Setting the density of SnSe (rock salt) by varying the share of Se replaced by S

The question is which share of Se replaced by S gives SnSe (rock salt) a density of 5.84 g/cm³, with a tolerance of 0.05 g/cm³. PBEsol calculations in GPAW settle it. The choice is limited to 0, 25, 50, 75 and 100 %, since calculations are possible at these settings and at no others.

Starting at 25 %, the result is 6.06 g/cm³.
The value is too high. One run gives no direction, so the next run is at 50 %, giving 5.83 g/cm³.
Since the result is within the tolerance, the search ends.